## Screening crystals of space group R-3 by minimum direct gap

The task is to find which of 10 crystals of space group R-3 has a minimum direct gap of 6.110 eV, within 0.200 eV. The minimum direct gap is calculated for one candidate at a time, with PBE0@PBE in GPAW 26.7.0. All structures had first been relaxed with r2SCAN. For all candidates, the mean atomic mass is known in advance. The values follow.

| candidate | mean atomic mass (u) |
|---|---|
| CsAsF6 | 40 |
| NaBiF6 | 43 |
| Mg6TeSeO12 | 27 |
| Ba3WO6 | 69 |
| ZnSiO3 | 28 |
| TlSbO3 | 75 |
| LiAsF6 | 24 |
| CdSnO3 | 56 |
| LaSn2BiO6 | 68 |
| LaNbSn2O6 | 57 |

The candidates are crystals of space group R-3. For such crystals of space group R-3, earlier results link a higher mean atomic mass with a smaller minimum direct gap in most cases. The choice relies on this link.

The first candidate is Ba3WO6. Its minimum direct gap comes out at 5.457 eV. This lies below the target. The search moves to a lower mean atomic mass. The candidate is LaSn2BiO6 (68 u), and it gives 3.071 eV. Against the rule of thumb, LaSn2BiO6 moved the value away from the target. The mean atomic mass does not settle everything. The search carries on. Since the result lies below the target, we turn to a crystal with a lower mean atomic mass. This is CsAsF6, at 40 u, and it gives 9.154 eV. A linear estimate from the last two results points to a mean atomic mass near 54 u. The closest candidate left is CdSnO3, with 56 u. Its result is 3.489 eV. The last two results define a straight line. It reaches the target at a mean atomic mass of roughly 49 u. NaBiF6, at 43 u, is the nearest remaining crystal. It yields 6.089 eV. This crystal is the one sought. The search ends.